Matching a wanted ionisation energy within a set of films that contain nitrogen

This search looks among 9 films that contain nitrogen for one with an ionisation energy of 5.25 eV, within 0.06 eV. Candidates are calculated one by one with PBE+D3 in SIESTA. Relaxation of the structures was done earlier, with PBE.

Earlier calculations report the band gap for all candidates. The values are collected in the following table.

| candidate | crystal structure | film | band gap (eV) |
|---|---|---|---|
| GaAlN2(010) | Cm | 4.8 Å | 1.578 |
| GaN(10-10) | wurtzite | 11.2 Å | 1.521 |
| AlN(11-20) | wurtzite | 9.4 Å | 3.042 |
| Si3N4(0001) | P6_3/m | 7.3 Å | 1.772 |
| AlCuNCl(11-20) | P3m1 | 4.9 Å | 1.005 |
| ZnGeN2(100) | Pna2_1 | 13.8 Å | 1.081 |
| Mg2SiSnN4(100) | I-4 | 4.7 Å | 0.737 |
| NaGeN(11-20) | P6_3mc | 7.8 Å | 0.823 |
| Al2InN3(11-20) | P3m1 | 6.5 Å | 1.280 |

For films that contain nitrogen, earlier results link the band gap and the ionisation energy. A larger band gap mostly means a higher ionisation energy. The choice of candidates follows this rule.

The search begins with AlCuNCl(11-20). Its ionisation energy is 4.90 eV. This is under the target. Next is Al2InN3(11-20), with a larger band gap of 1.280 eV. The result is 5.26 eV. The result is close enough to the target of 5.25 eV. This crystal is the answer, found after two runs.